I wanted to find the biaxial strain in the (110) plane at which BaPdF4 (I4/mcm) has a density of 4.96 g/cm³ (tolerance 0.01 g/cm³), so I ran UPET with PET-OMat-S at several settings. The settings available to me are -2.25, -1.5, -0.75 and 0 %, and nothing in between.

My first run, at 0 %, gave 4.88 g/cm³.

The last result was too low, and since stretching a crystal usually lowers its density, -0.75 % was the sensible next setting. That run gave 4.92 g/cm³.

From a linear estimate based on the last two results, the target should lie near -1.50 %. I ran the closest available setting, -1.5 %, and got 4.96 g/cm³.

Close enough to the target, so I stopped here.